This section determines the thickness of a film with (001) faces that brings the minimum direct gap of AlN (rock salt) to 3.418 eV, to within 0.004 eV, using PBEsol as implemented in VASP. Calculations are available only at the settings 6.1, 8.1, 10.1 and 12.2 Å.

The search begins at 6.1 Å, where the result is 3.273 eV.

The result of the first run, made at an end of the range, is too low. Only settings on one side are left, and 10.1 Å comes next, giving 3.416 eV. This is close enough to the target of 3.418 eV, and the search stops.